In this example we ask which of 12 crystals of space group Cm has a bulk modulus of 35 GPa, within 7 GPa. The bulk modulus is calculated for one candidate at a time, using PET-OMAD-S in UPET.

The following table gives the volume per atom for every candidate. These values were obtained in earlier calculations.

```
candidate     volume per atom (Å³)
SbAs3Te5Se                   27.21
AlGa2In2P5                   22.14
Al2GaInSb2P2                 25.47
Al2GaSbAs2                   24.75
In3Ag3Te5Se                  25.39
Al2Ga4SbAs5                  23.72
WSiC2                        11.53
Al2GaPN2                     13.38
Al2CuAg                      14.70
Ga4SbAsP2                    22.67
Al3In3As2P4                  23.67
Ta5NbN3                      13.12
```

For crystals of space group Cm, earlier results suggest a simple rule: where the volume per atom is larger, the bulk modulus is mostly lower. We let this rule guide the search. The first candidate is Al2GaSbAs2, with a calculated bulk modulus of 59 GPa. This is too high, so we next choose a crystal with a larger volume per atom: SbAs3Te5Se, whose volume per atom is 27.21 Å³. It gives 39 GPa. We have found a suitable crystal: SbAs3Te5Se, with 39 GPa. This took two runs altogether.